This entry determines the biaxial strain in the (001) plane at which the mean nearest-neighbour distance of Mo6C5 (C2/m) reaches 2.0706 Å, within 0.0009 Å, using PBE calculations in VASP. The data cover the settings -0.8, 0, +0.8 and +1.6 % and no others.

The search begins at 0 %, with a result of 2.0777 Å. Since one run cannot show the direction, a second is made at -0.8 % after this high value. It returns 2.0829 Å. On a straight line through the previous two results the target falls at about +1.09 %. Running at +0.8 %, the nearest setting, gives 2.0733 Å. A straight line through the last two runs reaches the target at about +1.25 %. The nearest available setting is +1.6 %, which gives 2.0687 Å. Between +0.8 % and +1.6 %, which are neighbours among the available settings, the result passes through 2.0706 Å, yet neither run lands within the tolerance. The search ends with +1.6 % as the closest, at 2.0687 Å. Interpolating linearly gives about +1.27 %.